Calculations with r2SCAN in VASP are used to find, among 10 crystals of space group Imm2, one whose formation energy is -1.544 eV/atom within 0.060 eV/atom. Candidates are taken one at a time.

The table below gives the mean nearest-neighbour distance of each candidate, taken from earlier calculations.

```
candidate    mean nearest-neighbour distance (Å)
Au2GeSe3                                    2.46
AlGa4Sb3As2                                 2.52
Zn2CdS3                                     2.36
Li2SiTe3                                    2.57
TiTaN2                                      2.17
Hf3MoN4                                     2.22
Sr2RuS2O2                                   2.31
Mg5TeSe3S                                   2.57
SiGe2                                       2.41
Al2InSb3                                    2.70
```

Among crystals of space group Imm2, a larger mean nearest-neighbour distance has mostly gone with a higher formation energy in earlier results, and the choice of candidates is guided by this.

For Zn2CdS3, the first candidate, the formation energy comes out at -0.911 eV/atom. Too high, so the search moves to a smaller mean nearest-neighbour distance. Hf3MoN4, at 2.22 Å, yields -1.552 eV/atom. This is the crystal sought, as its value is close enough to -1.544 eV/atom.